The question: which of 8 crystals with the zinc-blende structure has an elastic constant C11 of 223.2 GPa, within 8.0 GPa? The elastic constant C11 is calculated with MACE-MPA-0 in MACE, one candidate at a time.

Previous calculations already give one property for each candidate. That property is the volume per atom. The table shows it.

```
candidate	volume per atom (Å³)
BN	6.00
MoC	12.70
CuBr	23.72
SiC	10.55
GeC	12.36
NbC	14.15
GaN	11.68
AlP	20.68
```

For crystals with the zinc-blende structure, volume per atom and elastic constant C11 tend to move in opposite directions. A larger volume per atom mostly means a lower elastic constant C11. This trend steers the search.

Starting with SiC, we obtain 341.4 GPa. Too high. The next choice is NbC, whose volume per atom is larger, at 14.15 Å³. Its result is 181.1 GPa. Drawing a straight line through the last two results gives about 13.20 Å³ for the volume per atom. Of those left, MoC (12.70 Å³) is nearest: 161.2 GPa. This goes against the rule of thumb: MoC lies further from the target. The volume per atom alone does not decide the outcome. We go on. We are below the target. We pick a crystal with a smaller volume per atom. That is GaN, with 11.68 Å³, and it gives 222.1 GPa. This is the crystal we wanted. No further candidates are needed.